# The biaxial strain in the (100) plane required for a chosen density in Ga2In3As5 (Cm)

The problem is to find the biaxial strain in the (100) plane at which the density of Ga2In3As5 (Cm) reaches 5.393 g/cm³, within 0.010 g/cm³. Calculations with PBE in GPAW are used to answer it. The search is restricted to the settings at which runs can be performed, namely -3, -2, -1 and 0 %.

We begin at 0 %, which yields 5.254 g/cm³. We know from physics that stretching a crystal usually lowers its density. With the present value too low, the appropriate next setting is −2 %, and the calculation there gives 5.396 g/cm³.

The result therefore meets the target within the tolerance. In total, two runs were needed. For reference, interpolation between the runs gives about −1.96 % as the setting for exactly 5.393 g/cm³.